## Searching crystals of space group P3m1 that contain selenium for a wanted band gap

We look among 9 crystals of space group P3m1 that contain selenium for one with a band gap of 1.727 eV, within 0.070 eV. Each candidate is calculated separately with r2SCAN in VASP 6.6.1. We did not relax the structures again, since they had already been relaxed with PBEsol. The table lists the mean atomic mass of the candidates, which is known in advance.

```
candidate     mean atomic mass (u)
Hg3TeSe2                     147.9
ZnCdSeS                       72.2
Mn2PdSe2S                     67.7
Zn3Cd3SeS5                    64.4
Cd2HgTe2Se                   126.6
Mg2Hg2SeS3                    78.1
Mg2Hg4Te3Se3                 122.6
LaScSe3                       84.2
AlAuSe2                       95.5
```

For crystals of space group P3m1 that contain selenium, earlier results suggest a simple rule: a higher mean atomic mass usually means a smaller band gap. We let this rule steer the search.

We start with Mg2Hg4Te3Se3 and obtain 0.000 eV.

The result is below target, so Zn3Cd3SeS5, with a lower mean atomic mass of 64.4 u, is next. It gives 1.774 eV.

This is the crystal that meets the target of 1.727 eV, so the search is complete.